This memo covers a search through 13 crystals of space group Cm for a degree of spin polarisation near the Fermi level of 65 %, with a tolerance of 2 %. I run PBEsol calculations in SIESTA 5.4.2 on one candidate at a time.

The table below gives the known mean atomic mass of each candidate.

| candidate | mean atomic mass (u) |
|---|---|
| Co2Ni3Cu2 | 60 |
| Co4NiCu5 | 61 |
| FeCo3B4 | 34 |
| Co2NiCu | 60 |
| Co4Cu | 60 |
| FeCo2NiB2 | 42 |
| FePt3B4 | 86 |
| CoCu4Ag | 70 |
| FeNi3B4 | 34 |
| CoNiCu | 60 |
| FeCo5 | 58 |
| Fe2NiCu | 58 |
| AlCo | 43 |

For crystals of space group Cm, earlier results link a higher mean atomic mass to a higher degree of spin polarisation near the Fermi level in most cases. That guided which candidate I took. The first candidate is FeCo3B4, with a degree of spin polarisation near the Fermi level of 12 %. Below the target, so next comes Co4NiCu5, whose mean atomic mass is higher at 61 u. It gives 62 %. Since the result is below the target, I picked a crystal with a higher mean atomic mass: CoCu4Ag, at 70 u. It gives 66 %. That is within tolerance of the target, so this is the crystal the search was for.